A hunt through crystals that contain silver for a given Young's modulus

Can one of 17 crystals that contain silver reach a Young's modulus of 15.89 GPa? A match within 2.00 GPa counts. We test candidates one after another with SevenNet-l3i5+D3(BJ), run in SevenNet. Past calculations have worked out the formation energy for each of these crystals. The table below collects them.

| candidate | structure | formation energy (eV/atom) |
|---|---|---|
| RbY2AgF8 | P2/m | -3.43 |
| YAgF4 | R-3m | -3.08 |
| LaAgTeO | P3m1 | -1.53 |
| CuAgI2 | P3m1 | -0.31 |
| AgGaS2 | I-42d | -0.58 |
| LiTaNbAgO6 | R3 | -2.21 |
| AlGaAg2S4 | I-4 | -0.70 |
| Li3AgF4 | R-3m | -2.53 |
| Li3AgBr4 | R-3m | -1.42 |
| InCdAgSe3 | Cc | -0.42 |
| LiNbAgSbO6 | R3 | -1.74 |
| CdAg2GeSe4 | I-42m | -0.24 |
| InCdAgSe3 | Cm | -0.41 |
| LaAgSeO | P3m1 | -1.68 |
| Zn2AlAgO4 | I-42m | -1.63 |
| Ag2C2SN2O | Pm | 0.01 |
| Li3AgCl4 | R-3m | -1.59 |

Earlier results for crystals that contain silver show a pattern. Those with a higher formation energy mostly have a lower Young's modulus. This guides the choice of the next candidate. For Zn2AlAgO4, the first candidate, the Young's modulus is 76.31 GPa. The result is above the target. We turn to a crystal with a higher formation energy: Ag2C2SN2O, at 0.01 eV/atom. Its result is 15.79 GPa. So the search has found its crystal. It took two runs.